The task is to find the biaxial strain in the (0001) plane at which AlGaSbAs (R3m) has a mean nearest-neighbour distance of 2.555 Å, within 0.001 Å. For this, calculations are made with PBE in GPAW. It should be kept in mind that runs are possible at -0.8, 0, +0.8 and +1.6 % and at no other settings.

At 0 %, the first run gives 2.547 Å. The result obtained so far is too low. This can be corrected by using the fact that stretching a crystal usually moves its atoms apart. On that basis +1.6 % is chosen, giving 2.563 Å.

The next setting is found with a straight line through the last two runs, which meets the target at about +0.80 %. At +0.8 %, the nearest setting available, a value of 2.555 Å is obtained. This is within the tolerance, so the search is complete.